## On the biaxial strain in the (100) plane required for a given maximum zone-centre phonon frequency without LO shift in Si3Ge (P-4m2)

At which biaxial strain in the (100) plane does the maximum zone-centre phonon frequency without LO shift of Si3Ge (P-4m2) reach 540 cm⁻¹, within 3 cm⁻¹? This was determined by Tersoff calculations in LAMMPS. Calculations are available only at -3, -1.5, 0, +1.5 and +3 %.

The search begins at 0 %, where the result is 518 cm⁻¹. As the value falls short of the target and the direction is not yet known, the next run is placed at +1.5 %. It gives 509 cm⁻¹. A linear estimate from the last two results places the target near −3.7 %, so the next run is made at −3 %, yielding 559 cm⁻¹. Fitting a straight line to the two most recent points suggests about −1.3 %. The closest setting that can be used is −1.5 %, where the result is 539 cm⁻¹. This value meets the target within the tolerance, and the search is therefore complete.